### Finding the strain along [100] under uniaxial stress that gives EuGaO3 (C2/m) the wanted volume per atom

The aim is to locate the strain along [100] under uniaxial stress for which EuGaO3 (C2/m) has a volume per atom of 14.414 Å³, accurate to 0.007 Å³, and UPET 0.3.1 calculations at the PET-OMat-S level serve this purpose. It should be kept in mind that the available settings are limited to -1.6, -0.8, 0, +0.8 and +1.6 %.

A calculation at −1.6 % provides the starting value of 14.312 Å³. The result so far was too low, and since stretching a crystal usually gives it more volume, the next run used 0 %, which gave 14.380 Å³. A linear estimate based on the two latest runs gives roughly +0.80 %, and the calculation at the closest available setting, +0.8 %, returns 14.416 Å³. The result is therefore close enough to the target, and the search concluded after three runs.

Taken together, these calculations are summarized below in the order in which they were made.

\begin{tabular}{lr}
\hline
strain (\%) & volume per atom (Å³) \\
\hline
-1.6 & 14.312 \\
0 & 14.380 \\
0.8 & 14.416 \\
\hline
\end{tabular}